To establish the biaxial strain in the (0001) plane at which the maximum zone-centre phonon frequency without LO shift of MoTeS (R3m) equaled 397.4 cm⁻¹ to within 0.6 cm⁻¹, a series of PET-MAD-S 1.6+D3(BJ) calculations was run in UPET. Only the settings -2.4, -1.6, -0.8 and 0 % were available for the calculations.

A first calculation was performed at 0 % and yielded 389.8 cm⁻¹. An extreme setting was used first, and its result was too low. This left settings on one side only. Of these, -0.8 % was calculated next, with a result of 392.4 cm⁻¹. A linear estimate from the last two runs placed the target near -2.34 %. The run at -2.4 %, the closest available setting, yielded 402.4 cm⁻¹. A linear estimate based on the last two runs gave about -1.60 %, and the next calculation was made at the nearest setting, -1.6 %. It gave 397.0 cm⁻¹. This met the target of 397.4 cm⁻¹ within the tolerance, completing the search after four runs.